Finding a target band gap among crystals of space group I-42d

Which of these 8 crystals of space group I-42d has a band gap of 2.07 eV, within 0.10 eV? Each candidate is calculated in turn, with rSCAN in VASP 6.6.1. Structures: relaxed first with PBE, a separate method.

The mean atomic mass is known for all of them. It is listed below.

```
candidate	mean atomic mass (u)
AlCuS2	39
CuBS2	35
AgGaS2	60
AlCuO2	31
AgBS2	46
BeSiN2	16
LiBO2	12
LiBS2	20
```

Among crystals of space group I-42d, earlier results link the two properties. When the mean atomic mass is higher, the band gap is mostly smaller. The choice follows this.

1. The search begins with LiBS2, whose band gap is 2.85 eV.
2. The result is above the target. So the next pick is CuBS2, with a higher mean atomic mass of 35 u. It gives 2.00 eV.

The result is within the tolerance. The search ends with this crystal.